### Worked example: searching crystals of space group I-4m2 for a given band gap

Suppose a band gap of 2.750 eV is required, within 0.100 eV. Which of 12 crystals of space group I-4m2 provides it? We calculate candidates one at a time, using the unnamed code with PBE.

Before starting, we collect the formation energy of each candidate from earlier calculations in a table.

\begin{tabular}{lr}
\hline
candidate & formation energy (eV/atom) \\
\hline
MgCd2Se2S & -0.843 \\
GeBiSbSe4 & -0.191 \\
KAlF4 & -3.258 \\
HfSi2SnO8 & -2.588 \\
Ca2CrWO8 & -2.523 \\
AlGa4As5 & -0.377 \\
Hf2SiSnO8 & -2.686 \\
GeSn3C2 & 0.712 \\
Ga3BiAs2 & -0.176 \\
GaIn4Sb3As2 & -0.146 \\
AlGa4N5 & -0.619 \\
Ga5BiSb4 & -0.124 \\
\hline
\end{tabular}

Since earlier results for crystals of space group I-4m2 show that a higher formation energy mostly comes with a smaller band gap, the formation energy serves as a guide.

For AlGa4As5, the first candidate, the result is 0.451 eV. To bring the value up, the next candidate has a lower formation energy: Ca2CrWO8 (−2.523 eV/atom). It returns 2.801 eV. That result matches the target of 2.750 eV, and the search stops after two runs.